Adjusting the in-plane stress of MnZnS2 (Cm) by varying the biaxial strain in the (010) plane

Which biaxial strain in the (010) plane brings the in-plane stress of MnZnS2 (Cm) to −0.793 GPa, within 0.200 GPa, was established by successive PBEsol calculations with VASP 6.6.1. Calculations are available only at -1.5, -0.75, +0.75 and +1.5 %, so the search is confined to these settings.

The search begins at +0.75 %, where the value is 0.864 GPa. Because more stretching needs more tensile stress, a result that is too high points to the side of the range where −1.5 % lies, and the run at that setting gave −1.668 GPa. A linear estimate based on the two most recent runs places the target near −0.72 %, so the next calculation is made at −0.75 %, the closest available setting. It yields −0.833 GPa. This lies within the tolerance, and the search ended there.

A summary of every run described above, listed in chronological order, is provided in the table below.

```
strain (%),in-plane stress (GPa)
0.75,0.864
-1.5,-1.668
-0.75,-0.833
```